## Al2SbAs (P3m1): determination of the strain along [1-100] under uniaxial stress that yields a target volume per atom

It is to be determined at which strain along [1-100] under uniaxial stress the volume per atom of Al2SbAs (P3m1) reaches 27.5 Å³, within 0.1 Å³. This is answered by calculations with PBE in VASP 6.6.1. The available settings are limited to 0, +1.5, +3 and +4.5 %, and no runs are possible at other values.

The initial setting is 0 %, for which the calculation gives 26.8 Å³. So far the result is too low. It is known that stretching a crystal usually gives it more volume. The search is therefore moved to +3 %, and 27.2 Å³ is obtained.

A straight line through the last two runs reaches the target at about +5.3 %. The nearest available setting, +4.5 %, is used next and gives 27.5 Å³. This result is accepted as within the tolerance, and the search is concluded.